Goal: find the biaxial strain in the (001) plane at which TiGe2O6 (C2) has a volume per atom of 15.545 Å³, within 0.030 Å³. We use PBEsol calculations in Quantum ESPRESSO. Values are available at 0, +0.75, +1.5 and +2.25 %. Other settings have no entries.

The search begins at +0.75 %, with a result of 15.345 Å³. The value so far is too low. Since stretching a crystal usually gives it more volume, the next run uses +2.25 %. It gives 15.719 Å³. A linear estimate places the target at about +1.55 %. So the next run is at +1.5 %, which gives 15.534 Å³. The run at +1.5 % gives 15.534 Å³ and meets the target of 15.545 Å³. It took three runs in all.

Below is the full list of runs, in the order they were made.

| strain (%) | volume per atom (Å³) |
|---|---|
| 0.75 | 15.345 |
| 2.25 | 15.719 |
| 1.5 | 15.534 |